Worked exercise: setting the film height of GeBiSbTe4 (single layer) through the share of Te replaced by Se

Using PET-OMAD-S in UPET, we searched for the share of Te replaced by Se at which the film height of GeBiSbTe4 (single layer) equalled 10.84 Å within 0.04 Å. Runs could be carried out only at 0, 25, 50, 75 and 100 %, so the search was restricted to these settings.

The search started with a run at 75 %, which gave 10.28 Å. As the first value was too low and its trend unknown, a second run was made at 25 %, which gave 10.56 Å. The result had moved towards the target without reaching it, so 0 % was tried next, with 10.82 Å as the result. The value was within the tolerance of the target, which ended the search.